Which of the crystals of space group R32 that contain nitrogen reaches a chosen formation energy

We look among 9 crystals of space group R32 that contain nitrogen for one whose formation energy equals -0.5965 eV/atom to within 0.0200 eV/atom. Each candidate in turn receives a MACE-MPA-0 calculation in MACE 0.3.16.

The table below lists the volume per atom for every candidate, taken from earlier calculations.

| candidate | volume per atom (Å³) |
|---|---|
| Ta2MoN3 | 10.6 |
| TaNb2N3 | 10.9 |
| W2MoN3 | 9.8 |
| TaMo2N3 | 10.3 |
| Zr3Hf3C2N2 | 14.7 |
| TaW2N3 | 10.2 |
| Nb3CN2 | 11.2 |
| Ta2NbN3 | 10.9 |
| Sc5BN6 | 12.6 |

The choice of the next candidate follows a trend seen in earlier results for crystals of space group R32 that contain nitrogen: a larger volume per atom mostly comes with a lower formation energy. For Ta2NbN3, our first candidate, the calculation yields -1.0940 eV/atom. This result is too low, so we turn to a crystal with a smaller volume per atom: W2MoN3, whose volume per atom is 9.8 Å³. It gives -0.3093 eV/atom. From a linear estimate through the last two points, the target requires a volume per atom near 10.2 Å³. The nearest remaining candidate is TaW2N3, at 10.2 Å³, which gives -0.5272 eV/atom. A linear estimate from the last two results places the target near a volume per atom of 10.3 Å³. We take TaMo2N3, the closest of those left at 10.3 Å³, and obtain -0.5916 eV/atom. The crystal therefore satisfies the condition, and the search stops here.